**Finding the biaxial strain in the (001) plane at which CaCu2O2 (I4_1/amd) reaches a target strain normal to the plane**

Calculations with PBE in VASP 6.6.1 are used to determine the biaxial strain in the (001) plane at which the strain normal to the plane of CaCu2O2 (I4_1/amd) equals -0.72 %, within a tolerance of 0.10 %. Each run must use one of the following settings: -2, -1, +1 and +2 %.

We begin at +2 % and obtain -1.32 %. Because the current value is too low and a crystal that is stretched in a plane usually gets thinner across it, the setting is moved accordingly. The run at +1 % gives -0.67 %. The result falls within the tolerance, and the search stops after two runs. An interpolation between the runs places the exact value of -0.72 % at about +1.08 %.